### Biaxial strain in the (111) plane as a control on the product of resistivity and mean free path of ScGa3 (Cu3Au type)

Using PBEsol in the unnamed code, we searched for the biaxial strain in the (111) plane giving a product of resistivity and mean free path of 9.465 ×10⁻¹⁶ Ω m² for ScGa3 (Cu3Au type), to within 0.030 ×10⁻¹⁶ Ω m². The search was limited to the settings for which runs were possible, namely -2.25, -1.5, -0.75 and 0 %.

A first run at 0 % gave 8.829 ×10⁻¹⁶ Ω m². With the first run at one end of the range and its value too low, the remaining settings all lay on one side. We ran −0.75 % next and obtained 9.200 ×10⁻¹⁶ Ω m².

Following a straight line through the previous two runs to about −1.29 %, we ran at the nearest setting, −1.5 %, and obtained 9.353 ×10⁻¹⁶ Ω m². A straight line through the last two runs reached the target at about −2.05 %. The nearest available setting was −2.25 %, which gave 9.526 ×10⁻¹⁶ Ω m². No setting met the tolerance. The target of 9.465 ×10⁻¹⁶ Ω m² lay between the results for −2.25 % and −1.5 %, which are neighbouring settings, but neither was close enough. The closest was −2.25 %, at 9.526 ×10⁻¹⁶ Ω m², and a straight line between the two results reached the target at about −1.99 %.